**Which pressure yields the wanted change in volume per atom for Ba2AgIO6 (Fm-3m)**

Task: find the pressure at which the change in volume per atom of Ba2AgIO6 (Fm-3m) reaches -5.50 %, within 0.30 %. Calculations with PBE+D3(BJ) in SIESTA answer this. The available settings are 3, 6, 9 and 12 GPa, and nothing in between can be run.

A first calculation at 3 GPa returns -2.89 %.

Already at an end of the range, the first run gave a value that is too high. That leaves settings on one side only. Next is 6 GPa, which gives -5.35 %. This lies within the tolerance. Done in two runs.